### Finding a target maximum zone-centre phonon frequency without LO shift among crystals that contain titanium

Using the unnamed code with r2SCAN, we calculate the maximum zone-centre phonon frequency without LO shift of 14 crystals that contain titanium one at a time, until one reaches 977.1 cm⁻¹ within 20.0 cm⁻¹. Before starting, it helps to recall the mean nearest-neighbour distance of the candidates, known from earlier calculations:

\begin{tabular}{lrr}
\hline
candidate & structure & mean nearest-neighbour distance (Å) \\
\hline
TiO2 & P3\_221 & 1.8084 \\
Sr2TiNbO6 & P4/mmm & 2.1317 \\
BaTiF6 & R-3m & 1.9852 \\
TiW2 & Fmmm & 2.7253 \\
Ti3Al & P6\_3/mmc & 2.8165 \\
ZrTiPb2O6 & Pmm2 & 2.0319 \\
Ti2MoCN2 & I4/mmm & 2.1204 \\
CaTiO3 & R3c & 1.9700 \\
TiNb2N3 & P-6m2 & 2.1930 \\
BaMgTi2O6 & R3m & 1.9569 \\
TiCoSb & half-Heusler & 2.5343 \\
Ti3Sn & Fm-3m & 2.8565 \\
TiS2 & Pca2\_1 & 2.3686 \\
Ti3N2O3 & Cmcm & 1.9559 \\
\hline
\end{tabular}

Among crystals that contain titanium, a larger mean nearest-neighbour distance has mostly gone together with a lower maximum zone-centre phonon frequency without LO shift in earlier results. This helps us decide which candidate to try next. We start the search with ZrTiPb2O6 and obtain 728.9 cm⁻¹. This is too low, so we turn to a crystal with a smaller mean nearest-neighbour distance: TiO2, whose mean nearest-neighbour distance is 1.8084 Å. It gives 989.5 cm⁻¹. Since this falls within the tolerance, this crystal is the answer, found after two runs.